Screening crystals of two elements for a chosen minimum direct gap

The problem is to find which of 12 crystals of two elements has a minimum direct gap of 2.602 eV, within 0.200 eV. The minimum direct gap is calculated with r2SCAN+D3(BJ) in GPAW, for one candidate at a time. The crystal structures used here had previously been relaxed with PBEsol. We have at our disposal the mean atomic mass of each candidate, listed in the table below.

| candidate | structure | mean atomic mass (u) |
|---|---|---|
| AlN | wurtzite | 20.49 |
| ZnO | rock salt | 40.69 |
| NaCl | rock salt | 29.22 |
| AgCl | rock salt | 71.66 |
| SiC | zinc blende | 20.05 |
| BaO | P6_3/mmc | 76.66 |
| GeO2 | P3_221 | 34.88 |
| KCl | rock salt | 37.27 |
| Li3Bi | Fm-3m | 57.45 |
| InSb | wurtzite | 118.29 |
| CdSe | wurtzite | 95.69 |
| CdSb2 | Pna2_1 | 118.64 |

Since earlier results for crystals of two elements show that a higher mean atomic mass mostly accompanies a smaller minimum direct gap, we let the mean atomic mass guide the choice.

The search starts at GeO2, whose calculated minimum direct gap is 4.151 eV. Since the value is too high, the next candidate should have a higher mean atomic mass. We choose AgCl (71.66 u), which gives 3.760 eV. Too high a value calls for a higher mean atomic mass. The next candidate is CdSe, at 95.69 u, and it yields 1.129 eV. From a linear estimate based on the last two results, the target should lie at a mean atomic mass of about 82.24 u. The nearest candidate left is BaO (76.66 u), which gives 2.577 eV. This meets the requirement, and the search is complete after four runs.